Problem: at which share of S replaced by Se does the lattice parameter a of Sb2S3 (single layer) reach 3.8969 Å, within 0.0080 Å? We answer this with calculations using LDA in VASP. The allowed settings are 0, 16.7, 50, 83.3 and 100 %, and no others.

Step 1: run at 0 %. The value is 3.7604 Å.

A first result below the target at the outermost setting leaves only one direction open. The search therefore turns to 16.7 % and finds 3.7853 Å.

The value moved toward the target without reaching it. So we go further, to 50 %. The result is 3.8385 Å.

The linear estimate is 87 %. Of the available settings, 83.3 % is nearest. It yields 3.8926 Å.

The result agrees with the target 3.8969 Å within the tolerance. We stop after four runs.